**Finding a target refractive index among crystals that contain tin**

Among 10 crystals that contain tin, we want one whose refractive index is 2.45, within 0.02. The refractive index is calculated for each candidate in turn, with PBEsol in the unnamed plane-wave code.

For each candidate, the band gap from earlier calculations is listed below.

| candidate | band gap (eV) |
|---|---|
| Sr4TiSnO8 (C2/m) | 3.33 |
| HfZn2SnO6 (R3) | 2.35 |
| Sr4GeSnO8 (C2/m) | 2.83 |
| ZrSn2Pb3O9 (Pmm2) | 1.81 |
| Na2BeSnS4 (I-4) | 2.29 |
| Ba2SnO4 (I4/mmm) | 2.79 |
| TiSnO4 (I4_1md) | 1.70 |
| Si3SnO8 (C2/m) | 3.35 |
| Li2CdSnS4 (Pmn2_1) | 1.92 |
| Li4Cd2GeSnS8 (Pm) | 2.07 |

Within crystals that contain tin, the refractive index is mostly lower when the band gap is larger, based on earlier results. We lean on that here.

The first candidate is Ba2SnO4, and its refractive index comes out at 2.10.

The result is below target, so a smaller band gap is called for. TiSnO4 has 1.70 eV and comes out at 2.45.

The search is done, since this crystal is the match. Total: two runs.